# InS (P-6m2): finding the right biaxial strain in the (0001) plane for a target band gap

Take InS (P-6m2). Which biaxial strain in the (0001) plane gives it a band gap of 0.24 eV, to within 0.04 eV? We'll find out by running PBE+D3(BJ) in VASP. The choices are -1.5, 0, +1.5 and +3 %. Those are the only settings we can run.

Let's begin at -1.5 %. We get 1.02 eV. Too high at the extreme setting. So we can drop that end and look only the other way. +1.5 % is next. The result is 0.48 eV.

Put a straight line through those two points. The target sits at roughly +2.8 %. We run +3 %, the nearest setting, and get 0.21 eV. That is close enough to 0.24 eV. The search is done after three runs.